The task is to find which of 8 crystals of space group R3m reaches a minimum direct gap of 2.05 eV ±0.06 eV. Candidates are run one by one with PBE in the unnamed code.

The volume per atom of every candidate is already known from previous calculations:

```
candidate   volume per atom (Å³)
Si9Ge                     20.741
SiC3                       8.188
GaAlSb2                   30.076
Cu3TeS3Cl                 20.615
Sc3AlInN5                 11.194
Si9Ge5                    21.522
CdSn4Te2S3                27.181
MgGaInO4                  12.061
```

For crystals of space group R3m, previous calculations show volume per atom and minimum direct gap mostly moving in opposite directions: a larger volume per atom, a smaller minimum direct gap. The choice follows from that.

Starting with CdSn4Te2S3: 0.66 eV. Too low. A smaller volume per atom should help, so the next candidate is MgGaInO4, with a volume per atom of 12.061 Å³. It gives 2.07 eV. This crystal fits, so the search stops.